Target: a minimum direct gap of 2.8 eV, within 0.1 eV, among 14 crystals that contain aluminium. Each candidate is calculated in turn with rSCAN in VASP. Structures were relaxed beforehand with r2SCAN, not with the method used here.

Each candidate's mean atomic mass is known from the start. The values are as follows.

\begin{tabular}{lr}
\hline
candidate & mean atomic mass (u) \\
\hline
Al5InN6 (Cm) & 28 \\
YScAlInN4 (Cm) & 41 \\
GaAlN2 (P3m1) & 31 \\
Al2In3As3P2 (R3m) & 69 \\
AlGaBN3 (P3m1) & 25 \\
YScAlN3 (Imm2) & 34 \\
AlGa2InP4 (Cm) & 51 \\
SrZrAl2O6 (P4/mmm) & 33 \\
Al2SiO5 (Cmcm) & 20 \\
Al3SbAsP (Imm2) & 51 \\
AlIn2As3 (P3m1) & 80 \\
Al2Ga2SbP3 (Pm) & 51 \\
AlBiO3 (P-3m1) & 57 \\
Al4GaSb2As3 (R3m) & 65 \\
\hline
\end{tabular}

Earlier results for crystals that contain aluminium show that those with a higher mean atomic mass mostly have a smaller minimum direct gap. This was used to guide the choice.

For AlIn2As3, taken first, the minimum direct gap is 0.6 eV. Too low. Next comes AlBiO3, whose mean atomic mass is lower (57 u). Result: 2.0 eV. From a straight line through the two latest results, a mean atomic mass of about 44 u is expected to meet the target. YScAlInN4, with 41 u, is nearest among the remaining ones. Result: 2.2 eV. The value lies below the target. A lower mean atomic mass is therefore sought, and SrZrAl2O6, at 33 u, gives 2.7 eV. The crystal sought has been found.